Which of these 10 crystals that contain phosphorus has a maximum zone-centre phonon frequency without LO shift of 233.97 cm⁻¹, within 10.00 cm⁻¹? I answered this with PET-OMat-S calculations in UPET, one candidate after another. For reference, here is the volume per atom of every candidate from earlier calculations.

| candidate | volume per atom (Å³) |
|---|---|
| Ga3AsPN (P3m1) | 18.6 |
| Al6PN5 (Cm) | 12.0 |
| ZnRuP2 (R3m) | 19.1 |
| Li4PCl (R-3m) | 18.4 |
| Ga4Sb4As3P5 (Cm) | 25.2 |
| NbP (WC type) | 16.2 |
| SrCdP (P-6m2) | 26.1 |
| In7AsP6 (R3m) | 26.9 |
| SnP3 (R-3m) | 21.4 |
| Ca2SnPCl3 (P4/mmm) | 27.3 |

In earlier results for crystals that contain phosphorus, the volume per atom and the maximum zone-centre phonon frequency without LO shift mostly move in opposite directions, with a larger volume per atom usually meaning a lower maximum zone-centre phonon frequency without LO shift. This guides my choice.

Starting with In7AsP6, I obtain a maximum zone-centre phonon frequency without LO shift of 313.83 cm⁻¹. To bring the value down I go to a larger volume per atom: Ca2SnPCl3 at 27.3 Å³ gives 233.85 cm⁻¹. So this is the one, found after two runs.